**A search of sheets that contain chlorine for a given electron affinity**

Which of 11 sheets that contain chlorine has an electron affinity of 2.20 eV, within 0.10 eV? To find out, the electron affinity was calculated for one candidate after another with r2SCAN+D3(BJ) in GPAW 26.7.0.

For each of the candidates, the band gap is known from previous calculations. These values are given below.

| candidate | form | band gap (eV) |
|---|---|---|
| BiClO | 2 layers | 3.1 |
| CdCl2 | 2 layers | 4.5 |
| CuCl2 | 2 layers | 0.8 |
| GaTeCl | single layer | 2.7 |
| AlCl3 | 2 layers | 6.0 |
| CaCdCl4 | single layer | 4.8 |
| AgBiCl2O | single layer | 1.4 |
| CaMg2Cl6 | 2 layers | 6.0 |
| TiCl3 | 2 layers | 0.6 |
| BeCl2 | 3 layers | 6.5 |
| CaZnCl4 | single layer | 4.9 |

In earlier results for sheets that contain chlorine, the band gap and the electron affinity mostly move in opposite directions, with a larger band gap going with a smaller electron affinity, and this guided the choice.

First, BeCl2 was calculated, and the result is 1.52 eV. The result falls short of the target, so CaZnCl4 was chosen for its smaller band gap (4.9 eV). It gives 3.43 eV. The value is above the target, so the next candidate has a larger band gap. This is AlCl3 (6.0 eV), which gives 2.15 eV. The result is within the tolerance of the target, which means this is the crystal being looked for. The search took three runs.